Which of 12 crystals that contain zinc has a Young's modulus of 123.5 GPa, within 9.0 GPa? The Young's modulus is calculated with PBEsol in SIESTA, one candidate at a time. Earlier calculations give the volume per atom of each candidate, listed below.

```json
[
  {"candidate": "TaZn2 (cubic Laves)", "volume per atom (Å³)": 14.2},
  {"candidate": "ZnIn2O4 (spinel)", "volume per atom (Å³)": 12.9},
  {"candidate": "ZnCd3Te2Se2 (P3m1)", "volume per atom (Å³)": 29.9},
  {"candidate": "Zn4WO7 (F-43m)", "volume per atom (Å³)": 13.0},
  {"candidate": "MgZnO2 (R-3m)", "volume per atom (Å³)": 9.6},
  {"candidate": "Li4Zn4Sb3P (P-43m)", "volume per atom (Å³)": 19.4},
  {"candidate": "HfZn3Ga3 (R-3m)", "volume per atom (Å³)": 17.4},
  {"candidate": "ZnWN2 (P6_3/mmc)", "volume per atom (Å³)": 9.8},
  {"candidate": "Y4MgZnS8 (F-43m)", "volume per atom (Å³)": 23.5},
  {"candidate": "MgZn2CdO4 (Amm2)", "volume per atom (Å³)": 13.5},
  {"candidate": "Zn2NiCuS8 (P-1)", "volume per atom (Å³)": 15.8},
  {"candidate": "ZnO (P4_2/mnm)", "volume per atom (Å³)": 12.4}
]
```

For crystals that contain zinc, earlier results indicate that the Young's modulus is mostly lower where the volume per atom is larger. The choice of candidates follows this trend.

1. We start with Li4Zn4Sb3P: 83.7 GPa.
2. Below target, so the search moves to HfZn3Ga3, with a smaller volume per atom (17.4 Å³), and obtains 125.9 GPa.

The search therefore ends: this is the crystal sought.